It is to be found which of 13 crystals that contain vanadium reaches a mean nearest-neighbour distance of 1.92 Å to within 0.02 Å. For this, PBE calculations in VASP 6.6.1 are run on one candidate at a time.

For all candidates, the mean atomic mass is known in advance. The values are given in the following table.

```
candidate	structure	mean atomic mass (u)
V2O3	Pnma	30
NbV2IrO8	C2/m	43
NbV5Sn2	P-4m2	73
VCr2Sn	Ama2	68
TiVGe4	F222	65
Ta5VC2N4	Cm	86
TiVPb2O6	P4/mmm	61
V4Mn3PbO12	Im-3	38
VGaC2	R3m	36
VSiC2	R3m	26
VNi2	Immm	56
CaVSeO2	Amm2	40
VCo4Mo	C2/m	64
```

Among crystals that contain vanadium, a higher mean atomic mass has mostly been found together with a larger mean nearest-neighbour distance in earlier results. The choice of the next candidate is guided by this.

A first calculation was made for Ta5VC2N4, giving 2.05 Å. That is too high, so the next candidate should have a lower mean atomic mass: NbV5Sn2, with a mean atomic mass of 73 u. It gives 2.53 Å. With NbV5Sn2, the result moved in the wrong direction, contrary to the rule of thumb. The mean atomic mass alone is evidently not decisive, and the search was carried on. Since the result was too high, V2O3 was chosen next for its lower mean atomic mass of 30 u. A value of 2.01 Å was obtained. Since the result was too high, VSiC2 was chosen next for its lower mean atomic mass of 26 u. A value of 1.91 Å was obtained. This is the crystal that was looked for, and no further candidates are examined. In total, four runs were required.